The task is to find the thickness of a film with (110) faces at which the ionisation energy of GaSb (zinc blende) reaches 4.55 eV, within 0.02 eV. PBE+D3 calculations in GPAW 26.7.0 provide the answer. We relax all structures with PBE before these calculations. The setup permits calculations at 4.4, 8.8, 13.2 and 17.6 Å and at no other settings.

The first run, at 17.6 Å, gives 4.49 eV. The first run takes the outermost setting and undershoots the target. With settings available on one side only, 13.2 Å comes next and produces 4.50 eV. Progress is in the right direction but insufficient, so we push on to 8.8 Å. This gives 4.56 eV. That result meets the tolerance, and the search ends after three runs.

All runs described so far appear in the table below in the order they were made.

| thickness (Å) | ionisation energy (eV) |
|---|---|
| 17.6 | 4.49 |
| 13.2 | 4.50 |
| 8.8 | 4.56 |